### The biaxial strain in the (100) plane at which Si10GeSn5 (P2) has the wanted density

The question is which biaxial strain in the (100) plane gives Si10GeSn5 (P2) a density of 4.14 g/cm³, to within 0.01 g/cm³. I answered it with LDA calculations in SIESTA. Runs are only available at -1, 0, +1 and +2 %.

I started at 0 % and got 4.09 g/cm³. Stretching a crystal usually lowers its density. With the current value too low, that points to -1 %, and the run there gives 4.13 g/cm³. Close enough to 4.14 g/cm³, so that ends the search after two runs.